I look for the strain along [11-20] under uniaxial stress that gives NaInO2 (R-3m) a transverse strain of −0.527 %, within 0.050 %. Method: PBEsol, run in VASP 6.6.1. I can only run the calculation at -2, -1, +1 and +2 %.

The first run, at −1 %, gives 0.258 %. I need to correct a value that is too high. Given that a crystal that is stretched in one direction usually shrinks across it, the setting to try is +1 %. It yields −0.255 %. The last two points, joined by a straight line, put the target near +2.1 %. Closest available: +2 %. It gives −0.502 %. Done. +2 % gives −0.502 %, close enough to −0.527 %.